Search over pressure for the lattice parameter c of SiC (R3m)

Target: lattice parameter c of 52.2630 Å for SiC (R3m), within 0.0300 Å. Setting to vary: pressure. Calculations with EDIP in LAMMPS 22 Jul 2025. Settings are limited to 0, 2, 4, 6 and 8 GPa. Other values cannot be run.

First run at 0 GPa: 52.8919 Å. The result is too high. From physics, pressure usually shortens the lattice parameters. So the search goes to 2 GPa. It gives 52.7363 Å. From a straight line through the last two results: about 8.1 GPa. Nearest setting, 8 GPa, gives 52.2776 Å. This is within the tolerance of the target. The search ends.